Which of 9 crystals of space group Amm2 has a minimum direct gap of 0.91 eV, within 0.06 eV? The minimum direct gap is calculated with PBE+D3 in CP2K 2026.2, one candidate at a time.

The mean atomic mass of each candidate is already known:

```
candidate	mean atomic mass (u)
Ga3InN4	47.50
Al4SbAs3	56.81
Ga3InP4	55.99
ZnSn3O4	60.69
AlB5N6	13.76
Zn4Te2SeS	78.47
Al4Sb3As	68.52
Ga4AsP3	55.84
Cd7HgTe2Se6	107.28
```

Among crystals of space group Amm2, those with a higher mean atomic mass have mostly had a smaller minimum direct gap in earlier results, and the search uses this.

For Ga4AsP3, the first candidate, the minimum direct gap is 1.13 eV. This is too high, so the next candidate has a higher mean atomic mass: ZnSn3O4, with 60.69 u. It gives 2.01 eV. Against the rule of thumb, ZnSn3O4 moved the result away from the target. The mean atomic mass does not decide alone. As the result exceeds the target, the next candidate has a higher mean atomic mass. Zn4Te2SeS (78.47 u) yields 0.87 eV. Result for Zn4Te2SeS: 0.87 eV. This meets the target of 0.91 eV.